We search 13 films with (110) faces for an ionisation energy of 8.058 eV, with a tolerance of 0.100 eV, calculating one candidate at a time with PBE in Quantum ESPRESSO 7.5. For each candidate the mean nearest-neighbour distance is known from earlier work, and the values are shown below.

```json
[
  {"candidate": "SiO2(110)", "crystal structure": "–", "film": "12 Å, O at the surface", "mean nearest-neighbour distance (Å)": 1.61},
  {"candidate": "CdF2(110)", "crystal structure": "fluorite", "film": "3.9 Å", "mean nearest-neighbour distance (Å)": 2.25},
  {"candidate": "Li3PSe2S2(110)", "crystal structure": "Fmm2", "film": "8.7 Å", "mean nearest-neighbour distance (Å)": 2.25},
  {"candidate": "CdSe(110)", "crystal structure": "zinc blende", "film": "6.6 Å", "mean nearest-neighbour distance (Å)": 2.63},
  {"candidate": "LiGaO2(110)", "crystal structure": "P4/mmm", "film": "4.2 Å", "mean nearest-neighbour distance (Å)": 1.97},
  {"candidate": "InN(110)", "crystal structure": "zinc blende", "film": "7.1 Å", "mean nearest-neighbour distance (Å)": 2.13},
  {"candidate": "NaAgO(110)", "crystal structure": "half-Heusler", "film": "8.1 Å", "mean nearest-neighbour distance (Å)": 2.22},
  {"candidate": "CuBr(110)", "crystal structure": "zinc blende", "film": "6.1 Å", "mean nearest-neighbour distance (Å)": 2.38},
  {"candidate": "AlAs(110)", "crystal structure": "zinc blende", "film": "8.1 Å", "mean nearest-neighbour distance (Å)": 2.46},
  {"candidate": "HgTe(110)", "crystal structure": "–", "film": "14 Å, Te at the surface", "mean nearest-neighbour distance (Å)": 2.83},
  {"candidate": "Ga2O3(110)", "crystal structure": "C2/m", "film": "12.0 Å", "mean nearest-neighbour distance (Å)": 1.86},
  {"candidate": "TiSiO4(110)", "crystal structure": "I4_1md", "film": "4.4 Å", "mean nearest-neighbour distance (Å)": 1.75},
  {"candidate": "CsKF2(110)", "crystal structure": "P4/mmm", "film": "11.7 Å", "mean nearest-neighbour distance (Å)": 2.77}
]
```

To guide the choice, we rely on earlier results for films with (110) faces: where the mean nearest-neighbour distance is larger, the ionisation energy is mostly lower.

1. We start with Ga2O3(110). Its ionisation energy is calculated to be 6.841 eV.
2. The value lies below the target, and the next choice is therefore SiO2(110), with a smaller mean nearest-neighbour distance of 1.61 Å. Its result is 7.992 eV.

The target of 8.058 eV is met within the tolerance, so this is the crystal we wanted.